Find one of 15 films with (100) faces that contain ruthenium whose surface energy is 2.8 J/m², within 0.1 J/m². You compute the candidates one after another using MACE-MPA-0 in MACE 0.3.16.

We start from known values. The next table gives the mean nearest-neighbour distance of each candidate from earlier work.

<table>
<tr><th>candidate</th><th>crystal structure</th><th>film</th><th>mean nearest-neighbour distance (Å)</th></tr>
<tr><td>PtRuO4(100)</td><td>Cmmm</td><td>12.9 Å</td><td>1.973</td></tr>
<tr><td>Sr2RuMoO6(100)</td><td>I4/m</td><td>5.6 Å</td><td>1.991</td></tr>
<tr><td>Al3Ru4Mo(100)</td><td>I4/mmm</td><td>10.6 Å</td><td>2.584</td></tr>
<tr><td>NiRuSi2(100)</td><td>P2_1</td><td>13.7 Å</td><td>2.338</td></tr>
<tr><td>SrRuO3(100)</td><td>Pnma</td><td>11.0 Å</td><td>2.071</td></tr>
<tr><td>Al4CuRu(100)</td><td>I422</td><td>11.9 Å</td><td>2.511</td></tr>
<tr><td>RuSe2(100)</td><td>Pnnm</td><td>12.3 Å</td><td>2.430</td></tr>
<tr><td>PtRu3(100)</td><td>Imm2</td><td>8.1 Å</td><td>2.625</td></tr>
<tr><td>Al6CuRu2(100)</td><td>C2/m</td><td>12.5 Å</td><td>2.582</td></tr>
<tr><td>RuWN(100)</td><td>P4/nmm</td><td>4.2 Å</td><td>2.024</td></tr>
<tr><td>NbRuO4(100)</td><td>Cmmm</td><td>13.0 Å</td><td>1.987</td></tr>
<tr><td>RuAsN(100)</td><td>Pmn2_1</td><td>7.1 Å</td><td>1.939</td></tr>
<tr><td>Ru2SiGe(100)</td><td>P2_1</td><td>14.4 Å</td><td>2.459</td></tr>
<tr><td>VRuN(100)</td><td>I-4m2</td><td>4.0 Å</td><td>1.954</td></tr>
<tr><td>TiRuO4(100)</td><td>P-42_1m</td><td>7.0 Å</td><td>1.895</td></tr>
</table>

Past results for films with (100) faces that contain ruthenium guide the search. In these crystals a larger mean nearest-neighbour distance mostly means a higher surface energy.

1. For NbRuO4(100), the first candidate, you obtain 0.9 J/m².
2. The result lies below the target. You move to a larger mean nearest-neighbour distance and pick PtRu3(100) (2.625 Å), which yields 2.8 J/m².

The value is close enough to 2.8 J/m², so this crystal is the answer.